Adjusting pressure to reach a target lattice parameter c for Y2TaNbO8 (Immm)

The aim is to find the pressure at which the lattice parameter c of Y2TaNbO8 (Immm) reaches 6.9173 Å, within 0.0300 Å. This is determined with PBE calculations in VASP. Runs are available at 0, 5, 10 and 20 GPa and at no intermediate or further settings.

At 0 GPa, the first calculation gives 7.1859 Å.
Because pressure usually shortens the lattice parameters, a value that is too high indicates which side to search. The next setting was 5 GPa, and the result was 7.0845 Å.
Drawing a straight line through the last two points puts the target near 13.2 GPa. The run at 10 GPa, the nearest available setting, gives 7.0004 Å.
Since the value moved toward the target but did not reach it, the next run is at 20 GPa, further in the same direction. It gives 6.8641 Å.
Neither 10 GPa nor 20 GPa gives a result within the tolerance, although 6.9173 Å lies between the two, and no setting lies between them. Of the two, 20 GPa is closer, with 6.8641 Å. A linear estimate puts the target at about 16.1 GPa.

For reference, the runs described above are collected in the table below in the order in which they were made.

```
pressure (GPa),c (Å)
0,7.1859
5,7.0845
10,7.0004
20,6.8641
```